**Which of the films that contain magnesium reaches a given surface energy**

The question here is which of 13 films that contain magnesium reaches a surface energy of 1.52 J/m², within 0.10 J/m². Candidates are calculated one after the other with r2SCAN, using VASP. For each candidate, the mean nearest-neighbour distance is already known from previous calculations. These values are listed below.

```json
[
  {"candidate": "MgZr(11-20)", "crystal structure": "R-3m", "film": "9.1 Å", "mean nearest-neighbour distance (Å)": 2.96},
  {"candidate": "NaMgSb(100)", "crystal structure": "P4/nmm", "film": "11.5 Å", "mean nearest-neighbour distance (Å)": 2.92},
  {"candidate": "MgPbS2(010)", "crystal structure": "Pmmn", "film": "8.5 Å", "mean nearest-neighbour distance (Å)": 2.65},
  {"candidate": "CaMg2Sb2(10-11)", "crystal structure": "P-3m1", "film": "7.1 Å", "mean nearest-neighbour distance (Å)": 2.82},
  {"candidate": "MgCdTe2(11-20)", "crystal structure": "R3m", "film": "11.4 Å", "mean nearest-neighbour distance (Å)": 2.77},
  {"candidate": "Mg5ZnO6(010)", "crystal structure": "Cmmm", "film": "6.3 Å", "mean nearest-neighbour distance (Å)": 2.09},
  {"candidate": "Mg4ZnO5(100)", "crystal structure": "C2/m", "film": "4.3 Å", "mean nearest-neighbour distance (Å)": 1.86},
  {"candidate": "Mg2TaN3(010)", "crystal structure": "C2/m", "film": "4.6 Å", "mean nearest-neighbour distance (Å)": 2.07},
  {"candidate": "MgO(110)", "crystal structure": "zinc blende", "film": "11.4 Å", "mean nearest-neighbour distance (Å)": 1.93},
  {"candidate": "MgGeP2(110)", "crystal structure": "I-42d", "film": "4.1 Å", "mean nearest-neighbour distance (Å)": 2.27},
  {"candidate": "MgZn2CdO4(010)", "crystal structure": "Amm2", "film": "3.9 Å", "mean nearest-neighbour distance (Å)": 1.94},
  {"candidate": "MgSc2Ga2(100)", "crystal structure": "P4/mbm", "film": "7.2 Å", "mean nearest-neighbour distance (Å)": 2.77},
  {"candidate": "Mg3P2(111)", "crystal structure": "Pn-3m", "film": "10.4 Å", "mean nearest-neighbour distance (Å)": 2.53}
]
```

Among films that contain magnesium, earlier results suggest that the surface energy mostly falls as the mean nearest-neighbour distance rises. The search uses this to choose the next candidate.

The search begins with CaMg2Sb2(10-11), which gives 0.78 J/m². That is below the target. The next candidate therefore has a smaller mean nearest-neighbour distance: Mg3P2(111), at 2.53 Å, which gives 0.49 J/m². Mg3P2(111) did not follow the rule of thumb: its result lies further from the target. The mean nearest-neighbour distance is therefore not all that matters. The search goes on. To bring the result up, the search picks a crystal with a smaller mean nearest-neighbour distance: Mg5ZnO6(010) (2.09 Å). It gives 1.08 J/m². The last result is too low, so a crystal with a smaller mean nearest-neighbour distance is next: MgO(110), whose mean nearest-neighbour distance is 1.93 Å. It gives 1.54 J/m². The search stops here, since this crystal is the one that was looked for.